Finding the pressure that gives VNi2 (Immm) a chosen volume per atom

At what pressure is the volume per atom of VNi2 (Immm) equal to 10.91 Å³, within 0.01 Å³? PET-OMAD-S calculations in UPET give the answer. The available settings are 0, 1.5, 3 and 4.5 GPa, and no others can be run.

The first run, at 0 GPa, gives 10.98 Å³. The value so far is too high. Since pressure lowers the volume per atom, the next setting is 3 GPa. It gives 10.83 Å³. By a straight line through the last two points, the target lies at about 1.4 GPa. 1.5 GPa is the nearest setting and gives 10.91 Å³. The result lies within the tolerance, so no further run is needed.